PBE+U calculations in VASP, done one candidate at a time, are used to find which of 12 crystals of space group Pmn2_1 has a band gap on the k-point mesh within 0.09 eV of 2.32 eV. A gap below 0.1 eV counts as zero.

The following table lists the candidates together with their known mean atomic mass.

```
candidate   mean atomic mass (u)
Eu2Ni6PtP4                 75.00
PrGdNi7P4                  64.07
CsTi3VO9                   33.67
KVCrO5                     27.75
Eu2Ge5N8                   51.94
VMnAgO5                    36.72
MnB4O7                     17.51
LiLuCr2O6                  38.19
NaVB2O6                    19.15
SrHoMn2O6                  45.84
NaV2O5                     25.61
Cr2TlO5                    48.55
```

For crystals of space group Pmn2_1, earlier results suggest that the band gap on the k-point mesh is mostly smaller where the mean atomic mass is higher. We use this as a guide. We start with Cr2TlO5, which gives 0.68 eV. The value is too low. NaV2O5, whose mean atomic mass is lower at 25.61 u, comes next and gives 1.38 eV. Because the last result is too low, the next choice is MnB4O7, a crystal with a lower mean atomic mass (17.51 u). It gives 3.96 eV. From a straight line through the two most recent results, the target corresponds to a mean atomic mass of about 22.66 u. The closest remaining crystal is NaVB2O6 (19.15 u), with a result of 2.34 eV. With this result inside the tolerance, the search stops here, after four runs.